Target: a minimum direct gap of 0.29 eV ± 0.05 eV, sought among 11 films that contain nitrogen. Each candidate is a separate PBE calculation in Quantum ESPRESSO 7.5.

Values of mean nearest-neighbour distance from earlier calculations are listed for every candidate below.

| candidate | crystal structure | film | mean nearest-neighbour distance (Å) |
|---|---|---|---|
| MgGeN2(100) | Pna2_1 | 5.6 Å | 1.84 |
| Li2HfN2(10-11) | P-3m1 | 10.0 Å | 1.98 |
| TaNO(001) | C2/m | 19.3 Å | 1.95 |
| ScAlGaN3(11-20) | P3m1 | 6.1 Å | 1.93 |
| ScInN2(010) | Cmmm | 18.3 Å | 2.24 |
| SrSnN2(100) | P4/nmm | 8.0 Å | 2.19 |
| GaN(110) | zinc blende | 4.8 Å | 1.89 |
| InAlN2(010) | Pmc2_1 | 5.8 Å | 1.93 |
| YN(110) | rock salt | 10.4 Å | 2.28 |
| Al2PN(11-20) | R3m | 5.2 Å | 1.98 |
| AlN(11-20) | wurtzite | 6.3 Å | 1.83 |

For films that contain nitrogen, earlier results link a larger mean nearest-neighbour distance to a smaller minimum direct gap in most cases, so candidates were chosen with this in mind.

Starting with MgGeN2(100), the calculated minimum direct gap is 1.54 eV. With the result too high, the next choice is SrSnN2(100), which has a larger mean nearest-neighbour distance (2.19 Å). The calculation gives 0.26 eV. As this is close enough to the target of 0.29 eV, no further crystals were examined.